## Finding the biaxial strain in the (0001) plane that gives Bi (R-3m) a chosen volume per atom

This section searches for the biaxial strain in the (0001) plane that gives Bi (R-3m) a volume per atom of 36.460 Å³, within 0.030 Å³, using PET-OMat-S in UPET 0.3.1. In this workflow the setting can take the values -1.5, -1, -0.5 and 0 % and nothing in between.

Our first setting is 0 %. The result is 36.676 Å³. So far the result is too high, and stretching a crystal usually gives it more volume. The search therefore moves to −0.5 %, on the side that corrects this, and obtains 36.458 Å³. With that, the target is reached within the tolerance and the workflow stops. An interpolation between the runs puts the exact value of 36.460 Å³ at about −0.495 %.